Question: which of 9 crystals of two elements has a bulk modulus of 33 GPa, within 7 GPa? We calculate the bulk modulus one candidate at a time, using PBEsol in SIESTA. Earlier calculations give the mean nearest-neighbour distance of each candidate. The table below lists them.

```
candidate,structure,mean nearest-neighbour distance (Å)
AgAu3,Cu3Au type,2.885
NbO,Pm-3m,2.097
VMo,CsCl type,2.636
SrSi2,R-3m,2.704
AlPd,CsCl type,2.641
KSn2,cubic Laves,3.384
Al2Cu,I4/mcm,2.516
TaZn2,cubic Laves,2.612
ZnPd3,Cmmm,2.685
```

Among crystals of two elements, a larger mean nearest-neighbour distance mostly goes with a lower bulk modulus. This comes from earlier results. It helps us pick the next candidate. Candidate 1 is Al2Cu. It gives 108 GPa. The result is above the target. The next candidate should have a larger mean nearest-neighbour distance. We take AgAu3, whose mean nearest-neighbour distance is 2.885 Å, and get 154 GPa. With AgAu3, the value moved away from the target. This shows that the mean nearest-neighbour distance is only a rough guide. Since the value is too high, we look for a larger mean nearest-neighbour distance. KSn2 has 3.384 Å. It gives 29 GPa. This crystal matches the target within the tolerance. The search is done.